We have 9 crystals of space group Cm to choose from. We want one with a band gap of 2.14 eV, give or take 0.07 eV. Each candidate is calculated in turn with r2SCAN+rVV10 in VASP 6.6.1. The structures used here come from an earlier relaxation with PBEsol. Each candidate comes with a known mean atomic mass, listed here:

| candidate | mean atomic mass (u) |
|---|---|
| Ta2V3CN4 | 58.3 |
| Ta3VSe10 | 98.8 |
| Al2GaIn3Sb3As3 | 88.2 |
| Ga3InAs4 | 78.0 |
| Ta3VO10 | 53.8 |
| Ta3VS10 | 65.3 |
| ScAlInN3 | 38.1 |
| Cd4Te3Se | 113.9 |
| Sc2GaInS6 | 46.7 |

We can lean on earlier results for crystals of space group Cm. In those, crystals with a higher mean atomic mass mostly had a smaller band gap. The choice follows this trend.

We start with Ta3VO10. The result is 1.08 eV.

We are below the target. So we look for a lower mean atomic mass. ScAlInN3, at 38.1 u, gives 2.11 eV.

This is the crystal we were looking for.